**Finding the pressure that sets the lattice parameter a of ZnBeGe2N4 (I-4)**

For ZnBeGe2N4 (I-4), the pressure is changed until the lattice parameter a is 4.314 Å, within 0.002 Å. All runs are done with r2SCAN+D3(BJ)+SOC in the unnamed code. Only the values 0, 1.5, 3 and 4.5 GPa can be sampled in the calculations.

The search begins at 0 GPa, which gives 4.336 Å. The value so far is too high. We know that pressure usually shortens the lattice parameters. The next run therefore used 3 GPa. It gave 4.314 Å. This value is close enough to the target. The search is complete after two runs.